The target is a density of 11.6 g/cm³ for Hf4CN3 (Cmmm), with a tolerance of 0.3 g/cm³. The share of Hf replaced by Zr is varied between runs, each calculated with PBE in VASP 6.6.1. At settings other than 0, 25, 50, 75 and 100 %, no runs could be done.

Starting at 100 %, one obtains 7.0 g/cm³. The value from the first run is too low, and that run used the extreme setting. Accordingly, the search continues on the one remaining side with 75 %, which gives 8.6 g/cm³. A straight line fitted through the two latest points meets the target near 28 %. The closest setting available, 25 %, yields 11.8 g/cm³. Since this value satisfies the tolerance, the search terminates after three runs.